Using PBE in GPAW 26.7.0, we searched for the pressure that brings the mean nearest-neighbour distance of Sr2ZrTiO6 (I4/m) to 2.0905 Å, with a tolerance of 0.0020 Å. Only the settings 0, 2, 4, 6 and 8 GPa were available for runs, and no values between them have been computed.

We began at 0 GPa and obtained 2.1249 Å. Since pressure usually brings the atoms closer together, and the value found so far was too high, the search shifted to 4 GPa, where the result was 2.1069 Å. The last two runs, joined by a straight line, point to about 7.6 GPa. At 8 GPa, the nearest setting we could use, the calculation gave 2.0907 Å. This lies within the tolerance, so the search ended here after three runs.